In this example we wanted to know at which biaxial strain in the (0001) plane the density of CrFe3O6 (R3) reached 5.28 g/cm³, within 0.01 g/cm³. We answered this with PBE calculations in Quantum ESPRESSO. We could only run calculations at -2, -1, 0, +1 and +2 %, so we limited the search to these settings.

We started at 0 % and got 5.22 g/cm³.

At this point the value was too low. We knew that stretching a crystal usually lowers its density, so we chose −1 % as the next setting, on the side that this pointed to. It gave 5.28 g/cm³. This was within the tolerance, so the search stopped here.